LiAgSi2B2 (P-3m1): finding the pressure that gives the wanted mean nearest-neighbour distance

For LiAgSi2B2 (P-3m1), which pressure gives a mean nearest-neighbour distance of 2.219 Å? A result within 0.002 Å counts. We find out with PBE in GPAW 26.7.0. Only a fixed set of settings can be run: 0, 1.5, 3, 4.5 and 6 GPa.

At 0 GPa, the first run gives 2.252 Å.

The last value was too high. Since pressure usually brings the atoms closer together, the right move is toward 1.5 GPa. The result there is 2.240 Å.

Using a straight line through the last two runs, we expect the target near 4.1 GPa. The closest setting is 4.5 GPa, and it gives 2.219 Å.

This is close enough to the target of 2.219 Å, and we stop after three runs.

For reference, the table collects every run described so far. They appear in the order they were made.

```
pressure (GPa),mean nearest-neighbour distance (Å)
0,2.252
1.5,2.240
4.5,2.219
```